### Screening sheets that contain hafnium for a target electron affinity

In this protocol the electron affinity of 10 sheets that contain hafnium is calculated one crystal after the other with r2SCAN in the unnamed plane-wave code until one of them reaches 4.71 eV within 0.03 eV.

The table below gives, for each candidate, the mean nearest-neighbour distance obtained in earlier calculations.

| candidate | mean nearest-neighbour distance (Å) |
|---|---|
| Hf2TeSeS2 | 2.6222 |
| HfSe2 | 2.6752 |
| HfTeSe | 2.7475 |
| HfS2 | 2.5471 |
| HfTiSe2S2 | 2.5043 |
| ZrHfTe2Se2 | 2.7507 |
| HfSe3 | 2.5330 |
| HfTiS4 | 2.4607 |
| HfTiSe4 | 2.5938 |
| HfTe2I2 | 2.8435 |

In earlier results for sheets that contain hafnium, those with a larger mean nearest-neighbour distance have mostly shown a smaller electron affinity, and the selection of candidates relies on this.

As the first candidate we take HfSe2. Its electron affinity comes out at 4.90 eV.

Because the last result is too high, we move to HfTeSe, whose mean nearest-neighbour distance of 2.7475 Å is larger. The calculation yields 4.72 eV.

This lies within the tolerance around the target of 4.71 eV, so this crystal is the one sought, found after two runs.